## A search among crystals that contain sulfur for a chosen shear modulus

In this section I look among 8 crystals that contain sulfur for one whose shear modulus is 16.75 GPa, to within 0.60 GPa. Each candidate was calculated in turn with PET-OMat-S, using UPET.

The table below gives the volume per atom for each candidate, as obtained in earlier calculations.

| candidate | structure | volume per atom (Å³) |
|---|---|---|
| Cd8TeSe4S3 | R3m | 29.21 |
| Zn2CrAl3S8 | R-3m | 18.22 |
| Cd3Ni3S4 | Pm | 20.33 |
| Li2AlInSeS3 | P1 | 22.53 |
| GaIn3S6 | R3 | 21.84 |
| KSbSO2 | P4mm | 19.52 |
| PtSn3Se4S4 | C2/m | 25.40 |
| MgCdSeS | Cm | 26.46 |

Earlier results for crystals that contain sulfur show that those with a larger volume per atom mostly have a lower shear modulus. I use this to guide the choice of the next candidate.

The first candidate is Zn2CrAl3S8, with a shear modulus of 41.73 GPa. Since the value exceeds the target, the next candidate should have a larger volume per atom. I chose Cd8TeSe4S3 (29.21 Å³) and obtained 14.82 GPa. As the value is too low, I went on to MgCdSeS, whose volume per atom of 26.46 Å³ is smaller. The calculation gives 16.60 GPa. I thus arrive at MgCdSeS, whose value of 16.60 GPa meets the target of 16.75 GPa.